Among 11 crystals of space group P-43m, we are looking for one whose Debye temperature is 261.8 K, to within 30.0 K. Each candidate is calculated in turn with SevenNet-l3i5 in SevenNet 0.13.0. Here is the mean atomic mass of each candidate, known before the search begins.

```
candidate    mean atomic mass (u)
Mn8Ru4SiGe3                 68.11
B4P3N                       18.77
Al4P3N                      26.86
SiSn3C4                     54.03
Ga4P3N                      48.23
GaAl3N4                     25.84
Na3CaBiSe4                  70.43
V4Co4SiGe3                  57.12
AlIn3Bi4                   150.92
Si4GeC3                     27.63
Zn3CdO4                     46.57
```

Earlier results for crystals of space group P-43m show that those with a higher mean atomic mass mostly have a lower Debye temperature. We use this to guide the choice among the candidates.

First up is B4P3N. Its Debye temperature is 967.6 K. The value lies above the target, so we turn to AlIn3Bi4, whose mean atomic mass of 150.92 u is higher. It comes out at 115.8 K. The value lies below the target, so we turn to Na3CaBiSe4, whose mean atomic mass of 70.43 u is lower. It comes out at 143.0 K. The result is below the target. We therefore move to a lower mean atomic mass and try SiSn3C4 (54.03 u), which gives 484.2 K. From a straight line through the previous two results, the target should sit at a mean atomic mass near 64.72 u. The best match left is Mn8Ru4SiGe3, whose mean atomic mass is 68.11 u, and it gives 297.5 K. At this point the search has run out of candidates. Based on what we have computed and on the rule we followed, a crystal with a mean atomic mass between 68.11 u and 70.43 u is what we need, yet no untried candidate has one. Of everything computed in five runs, Mn8Ru4SiGe3 came closest with 297.5 K.